This memo describes a search for the pressure at which AlIn4P5 (Imm2) has a lattice parameter c of 5.7100 Å, with a tolerance of 0.0090 Å. The calculations use PBEsol in CP2K. Calculations are available only at the following settings: 0, 2, 4, 6 and 8 GPa.

An initial run is made at 0 GPa and gives 5.8147 Å. With the result too high, the next setting is chosen on the side indicated by physics: pressure usually shortens the lattice parameters. The run at 2 GPa returns 5.7609 Å. The linear estimate based on the last two runs is approximately 3.9 GPa. The closest setting that can be used is 4 GPa, and it yields 5.7129 Å. The result is close enough to the target, and the search stops after three runs.

The runs described above are listed below in the order in which they were made.

\begin{tabular}{lr}
\hline
pressure (GPa) & c (Å) \\
\hline
0 & 5.8147 \\
2 & 5.7609 \\
4 & 5.7129 \\
\hline
\end{tabular}